Calculations with LDA in SIESTA 5.4.2 are used to identify, among 14 crystals that contain iron, a crystal with a Fermi velocity of 3.85 ×10⁵ m/s, within 0.09 ×10⁵ m/s. Candidates are taken one at a time. The crystal structures were relaxed beforehand with PBE, a different method from the one used for these values.

The candidates and their known mean atomic mass are listed below.

```
candidate           mean atomic mass (u)
FeNiPt (P3m1)                        103
FeCoNi2 (Cmmm)                        58
TiFe2Mo (P4/mmm)                      64
FeHgPt2 (P4/mmm)                     162
FeAu3 (C2/m)                         162
Fe2CoNi (P4/mmm)                      57
FeSb (NiAs type)                      89
FePd (R-3m)                           81
FePt (P4/mmm)                        125
FeCoPd2 (Pmm2)                        82
FeNi3 (Cu3Au type)                    58
FeCo2Si (Heusler)                     50
Fe2PdRh (P4/mmm)                      80
FeTe (NiAs type)                      92
```

The choice was guided by a trend found in earlier results for crystals that contain iron: where the mean atomic mass is higher, the Fermi velocity is mostly higher as well. The first calculation, for FeCo2Si, yields a Fermi velocity of 2.27 ×10⁵ m/s. This result is too low, so a crystal with a higher mean atomic mass is taken next: FePt, with 125 u. It gives 4.90 ×10⁵ m/s. A linear estimate based on the two most recent results suggests a mean atomic mass near 95 u. Calculated next is FeTe, the nearest remaining at 92 u, giving 2.65 ×10⁵ m/s. From the last two results, a linear estimate gives a mean atomic mass of roughly 110 u. The nearest remaining candidate, FeNiPt, has 103 u and gives 3.86 ×10⁵ m/s. This crystal is therefore the one sought.